MS2 calculations in GPAW, one candidate at a time, are used to find which of 9 crystals of space group Pmm2 reaches a density of states near the Fermi level of 0.431 states/eV per atom within 0.010 states/eV per atom. Before these calculations, each structure was relaxed with PBEsol. The table gives the known mean atomic mass of every candidate.

| candidate | mean atomic mass (u) |
|---|---|
| Cu3Sn2Bi3 | 131.9 |
| SrHf7 | 167.1 |
| TaNbP2 | 84.0 |
| NiCu2Ag3Sn2 | 93.4 |
| Cu3Ag3Sn2 | 94.0 |
| TaNbGe2 | 104.8 |
| ZrTaGe2 | 104.4 |
| InCuTeO | 80.5 |
| TaVGe2 | 94.3 |

Guided by earlier results, in which crystals of space group Pmm2 with a higher mean atomic mass mostly show a higher density of states near the Fermi level, the search proceeds accordingly.

The first candidate, Cu3Ag3Sn2, gives 0.268 states/eV per atom. The value is too low. TaNbGe2, with a higher mean atomic mass (104.8 u), gives 0.367 states/eV per atom. This is too low, so a crystal with a higher mean atomic mass follows: Cu3Sn2Bi3 (131.9 u), giving 0.397 states/eV per atom. From a straight line through the last two points, the target lies at a mean atomic mass near 162.6 u. We calculate SrHf7 (167.1 u) and obtain 0.829 states/eV per atom. The search ends without a match. The results so far and the guiding rule place the wanted mean atomic mass between 131.9 u and 167.1 u, but no untried candidate falls in this interval. The closest result is that of Cu3Sn2Bi3, at 0.397 states/eV per atom.